### Finding the shear strain between [010] and [100] at which SiGeSn2O8 (Pmmm) reaches a target mean nearest-neighbour distance

Question: what shear strain between [010] and [100] gives SiGeSn2O8 (Pmmm) a mean nearest-neighbour distance of 1.8978 Å, within 0.0007 Å? The runs below use rigid-ion Morse as implemented in LAMMPS 22 Jul 2025. Runs are available at 0, +1.5, +3 and +4.5 % and at no other settings.

At +4.5 %, the result is 1.8886 Å.

My first run used the setting at one end of the range, and its result came out too low. That leaves only settings on one side, so I ran +1.5 % next, which gives 1.8973 Å.

This result lies within the tolerance of the target, and I stop after two runs.